Aim of these runs: find the pressure at which the lattice parameter c of ZrWMo2N4 (P2/m) comes to 5.7236 Å within 0.0008 Å. Method: AM05, program: SIESTA. The settings available to me are 0, 1.5, 3 and 4.5 GPa, and no others.

The first setting I try is 0 GPa. Result: 5.7392 Å. Pressure usually shortens the lattice parameters. With the current value too high, that points me to 1.5 GPa, and the run there gives 5.7342 Å. From a straight line through the last two runs the target should lie at about 4.7 GPa. At 4.5 GPa, the closest I can use, I get 5.7234 Å. The result matches the target of 5.7236 Å closely enough, so I end the search.